The question is which of 9 films with (100) faces has a work function of 4.76 eV, within 0.05 eV. We calculate the work function one candidate at a time with PBE in GPAW. We already have the mean nearest-neighbour distance of every candidate from earlier calculations. The table sums it up.

| candidate | crystal structure | film | mean nearest-neighbour distance (Å) |
|---|---|---|---|
| YGa2Pt2(100) | I4/mmm | 8.3 Å | 2.59 |
| ScCu3(100) | I4/mmm | 7.9 Å | 2.63 |
| Al6GaSi(100) | – | 13 Å, Si at the surface | 2.75 |
| TiTaSi2(100) | Immm | 7.1 Å | 2.57 |
| TiMo(100) | Cmmm | 11.1 Å | 2.63 |
| CoAsP(100) | P2_1 | 15.6 Å | 2.26 |
| WMoSi4(100) | P4/nmm | 4.8 Å | 2.55 |
| Ta2Al3Ni3(100) | – | 8 Å, Ni at the surface | 2.51 |
| MgScAg(100) | – | 7 Å, Mg at the surface | 2.91 |

Earlier work on films with (100) faces gives a useful rule of thumb: larger mean nearest-neighbour distance, mostly smaller work function. That is what steers the next pick.

Our first run is on MgScAg(100), which gives 3.56 eV. That is too low, so we move to a crystal with a smaller mean nearest-neighbour distance: Ta2Al3Ni3(100), at 2.51 Å. It gives 4.45 eV. We fell short, so the next pick has a smaller mean nearest-neighbour distance. That is CoAsP(100), with 2.26 Å, giving 4.97 eV. Closing note on this search. The results so far, read together with the guiding rule, put the mean nearest-neighbour distance of the wanted crystal between 2.26 Å and 2.51 Å. Among the candidates not yet tried, none has a mean nearest-neighbour distance in that range. Nearest so far: 4.97 eV, for CoAsP(100).